The task: find, among 10 crystals of four elements, a crystal whose minimum direct gap is 1.43 eV, within 0.09 eV. Each candidate gets its own PBEsol calculation in Quantum ESPRESSO. Earlier calculations give the volume per atom of each candidate:

```
candidate    structure  volume per atom (Å³)
Y8Te3SO8        P4/mmm                18.056
LaYAl2O6         P-3m1                12.465
Ca2VBO6             R3                11.368
AlGaBi2O6           R3                11.474
CsRb5Au2Ge8       Pmm2                32.612
SnPbSeS            R3m                25.912
LaTaGe2O8        I-4m2                12.562
SrCa2SbN        P4/mmm                23.841
K2AgSbF6         Fm-3m                18.611
Y2ScGaN4           R3m                12.256
```

For crystals of four elements, earlier results link a larger volume per atom to a smaller minimum direct gap in most cases. We let this steer the search.

1. Our first choice, Y8Te3SO8, yields 1.55 eV.
2. Since the value lies above the target, we move to a larger volume per atom and take K2AgSbF6, at 18.611 Å³. It yields 2.76 eV.
3. K2AgSbF6 goes the wrong way. The rule of thumb fails here, and other factors besides the volume per atom matter. We need a lower value, so we choose SnPbSeS, with a larger volume per atom of 25.912 Å³. Its result is 1.49 eV.

That value matches the target, 1.43 eV, and the search ends after three runs.